I search for the biaxial strain in the (001) plane that gives Al2CoAg (P4/mmm) a mean nearest-neighbour distance of 2.516 Å (tolerance 0.001 Å), calculating with LDA in SIESTA. Runs are possible at -3.6, -2.4, -1.2 and 0 % only, so I have to work with those points.

At -2.4 % the first run gives 2.501 Å. The value so far is too low. Since stretching a crystal usually moves its atoms apart, I moved to -1.2 %, which gives 2.513 Å. Right direction, too small a step. Next run at 0 %: 2.516 Å. That is inside the tolerance, and I need no further runs.